A target elastic constant C11 among crystals of space group P-4m2 that contain sulfur

Calculations with MACE-MPA-0 in MACE 0.3.16 are used to find which of 14 crystals of space group P-4m2 that contain sulfur has an elastic constant C11 of 67 GPa. Candidates are taken one by one, and a deviation of up to 4 GPa is accepted.

The table below gives the volume per atom of every candidate, taken from earlier calculations.

```json
[
  {"candidate": "Al2CS", "volume per atom (Å³)": 15.302},
  {"candidate": "Mg2SeS", "volume per atom (Å³)": 25.230},
  {"candidate": "HfTiS4", "volume per atom (Å³)": 19.207},
  {"candidate": "TiNbS4", "volume per atom (Å³)": 18.255},
  {"candidate": "Al3CuP2S2", "volume per atom (Å³)": 19.863},
  {"candidate": "Cd2SeS", "volume per atom (Å³)": 28.208},
  {"candidate": "La2MoSbS2", "volume per atom (Å³)": 24.928},
  {"candidate": "Ga3CuP2S2", "volume per atom (Å³)": 20.088},
  {"candidate": "ZnHgTeS", "volume per atom (Å³)": 28.147},
  {"candidate": "MgZnS2", "volume per atom (Å³)": 21.660},
  {"candidate": "HgPbS2", "volume per atom (Å³)": 31.601},
  {"candidate": "MgHgS2", "volume per atom (Å³)": 25.094},
  {"candidate": "ZrSnS4", "volume per atom (Å³)": 22.226},
  {"candidate": "HfNbS4", "volume per atom (Å³)": 19.547}
]
```

Among crystals of space group P-4m2 that contain sulfur, a larger volume per atom mostly goes with a lower elastic constant C11, according to earlier results. The search uses this as a guide.

The first calculation, for HgPbS2, gives 44 GPa. Since the value is too low, Cd2SeS is chosen next for its smaller volume per atom, 28.208 Å³. It gives 68 GPa. This crystal is the one that was looked for, and the search ends after two runs.